**Screening crystals that contain bismuth for a target shear modulus**

We search 12 crystals that contain bismuth for a shear modulus of 16.81 GPa, allowing 1.00 GPa. The candidates are calculated one after another with PET-MAD-S 1.6, using UPET 0.3.1. For each candidate the mean nearest-neighbour distance is already known from earlier calculations:

\begin{tabular}{lrr}
\hline
candidate & structure & mean nearest-neighbour distance (Å) \\
\hline
Cd4BiAsCl2 & P3m1 & 2.7102 \\
Ge2BiSb3Te8 & R3m & 3.0085 \\
Li2LuBiS4 & C2/m & 2.6902 \\
AlInBiAs & P3m1 & 2.5815 \\
LaBi & rock salt & 3.3276 \\
GaIn2Bi3 & Imm2 & 2.8062 \\
In4BiSbP2 & Cm & 2.6383 \\
Bi2TeO2 & I4/mmm & 2.5589 \\
AlGa3BiSb3 & Pmm2 & 2.6736 \\
SrCaBi & Imm2 & 3.3542 \\
Rb2KBi & F-43m & 3.8164 \\
Ca4AlBi & P4mm & 3.2092 \\
\hline
\end{tabular}

The choice is guided by earlier results for crystals that contain bismuth, in which a larger mean nearest-neighbour distance mostly comes with a lower shear modulus. We begin with Li2LuBiS4. Its shear modulus comes out as 29.48 GPa. To bring the value down, we pick a crystal whose mean nearest-neighbour distance is larger: Ca4AlBi, at 3.2092 Å. The result is 16.71 GPa. No further crystals need to be checked, since this one is within the tolerance of the target.